Candidates come from a set of 10 crystals of space group Pnnm that contain antimony, and PBE calculations in the unnamed code give the density of each in turn until one reaches 10.0 g/cm³, within 0.4 g/cm³. Below, each candidate appears with its known mean atomic mass.

<table>
<tr><th>candidate</th><th>mean atomic mass (u)</th></tr>
<tr><td>InSb2</td><td>119.45</td></tr>
<tr><td>Ge2Sb</td><td>89.01</td></tr>
<tr><td>SiSb2</td><td>90.54</td></tr>
<tr><td>W2Sb</td><td>163.15</td></tr>
<tr><td>Sb2As</td><td>106.15</td></tr>
<tr><td>Re2Sb</td><td>164.73</td></tr>
<tr><td>SbS2</td><td>61.96</td></tr>
<tr><td>Ag2Sb</td><td>112.50</td></tr>
<tr><td>In2Sb</td><td>117.13</td></tr>
<tr><td>SbO4</td><td>37.15</td></tr>
</table>

Among crystals of space group Pnnm that contain antimony, a higher mean atomic mass mostly goes with a higher density, according to earlier results. The search uses this to choose among the candidates. The first candidate is W2Sb, with a density of 15.2 g/cm³. This is too high, so the next candidate has a lower mean atomic mass: In2Sb, at 117.13 u. It gives 5.8 g/cm³. Since the value is too low, the next choice is InSb2, with a higher mean atomic mass of 119.45 u. The calculation returns 6.2 g/cm³. This concludes the search with no crystal found. The data collected so far, together with the rule that steers the search, require mean atomic mass between 119.45 u and 163.15 u for a crystal at 10.0 g/cm³. None of the remaining candidates meets this condition. The closest case is that of InSb2, at 6.2 g/cm³, and the search stops after three runs.